The question is which strain along [0001] under uniaxial stress brings the transverse strain of Mg3Sb2 (P-3m1) to 0.249 %, within 0.040 %. Calculations with PBEsol in the unnamed code answer it. Runs are possible only at -1.6, -0.8, +0.8 and +1.6 %.

The search starts at +0.8 %. The result is −0.153 %. The value so far is too low. It is known that a crystal that is stretched in one direction usually shrinks across it. This points to −0.8 %. The run there gave 0.172 %. The last step went the right way, but not far enough. The next run goes further, to −1.6 %. It gives 0.353 %. The search ends without a match. The target of 0.249 % lies between the results for −1.6 % and −0.8 %. Both results fall outside the tolerance. −0.8 % comes closest, with 0.172 %. Linear interpolation puts the target at about −1.14 %.

The runs are collected below. They are listed in the order they were carried out.

| strain (%) | transverse strain (%) |
|---|---|
| 0.8 | −0.153 |
| −0.8 | 0.172 |
| −1.6 | 0.353 |